## Search among crystals of two elements for a given elastic constant C12

Goal: among 9 crystals of two elements, find one with an elastic constant C12 of 47.5 GPa within 3.0 GPa. The elastic constant C12 is computed with PBEsol+D3(BJ) in SIESTA for one candidate after another. Earlier calculations give the volume per atom for each candidate, as follows.

| candidate | volume per atom (Å³) |
|---|---|
| In2O3 (R-3c) | 12.820 |
| GeC (wurtzite) | 11.889 |
| GaN (wurtzite) | 11.316 |
| HgS (zinc blende) | 25.219 |
| GaSb (zinc blende) | 28.162 |
| MgSe (zinc blende) | 25.909 |
| InAs (wurtzite) | 27.928 |
| SrF2 (fluorite) | 15.473 |
| InSe (R3m) | 28.241 |

Earlier results for crystals of two elements show that those with a larger volume per atom mostly have a lower elastic constant C12. This relation guides the choice among the candidates.

First run: InSe, giving 24.6 GPa. Since the result is below the target, I picked a crystal with a smaller volume per atom: HgS, at 25.219 Å³. It gives 61.9 GPa. A straight line through the last two results puts the target at a volume per atom of about 26.386 Å³. Of the remaining candidates, MgSe comes nearest (25.909 Å³), and it gives 45.7 GPa. The result meets the target value 47.5 GPa, so this is the crystal I was looking for.